The question is which of 14 crystals that contain bismuth has a maximum zone-centre phonon frequency without LO shift of 199 cm⁻¹, within 20 cm⁻¹. The maximum zone-centre phonon frequency without LO shift is calculated for one candidate at a time with PET-OMat-S in UPET. The mean atomic mass is already known for each candidate and is listed in the following table.

```
candidate              mean atomic mass (u)
LaYAu2Bi4 (P4mm)                      182.2
YBi (CsCl type)                       148.9
Hg3Bi2 (P-3m1)                        203.9
GaPt2Bi (Pmmn)                        167.2
ZnHgBiCl (P3m1)                       127.6
InCu4Bi (F-43m)                        96.3
TiAlBi2O6 (P4/mmm)                     58.9
SrPt2BiP (I4mm)                       143.5
HfCoBi (half-Heusler)                 148.8
Ba2VBiO6 (P4/mmm)                      63.1
Cd3BiAs2N (P-6m2)                     101.4
Ni3Cu2AgBi2 (Pmm2)                    103.6
In2Cu2Bi (P3m1)                       113.1
In2Au2Bi (P3m1)                       166.5
```

Earlier results show a trend for crystals that contain bismuth: those with a higher mean atomic mass mostly have a lower maximum zone-centre phonon frequency without LO shift. Candidates are chosen with this in mind. The search starts with LaYAu2Bi4, for which the calculation gives 118 cm⁻¹. This is below the target, so a crystal with a lower mean atomic mass is taken next. The choice is In2Au2Bi, whose mean atomic mass is 166.5 u, and it gives 127 cm⁻¹. Since the value falls short of the target, the next candidate should have a lower mean atomic mass. The calculation for HfCoBi, whose mean atomic mass is 148.8 u, gives 207 cm⁻¹. With this result inside the tolerance, the search identifies this crystal as the one sought.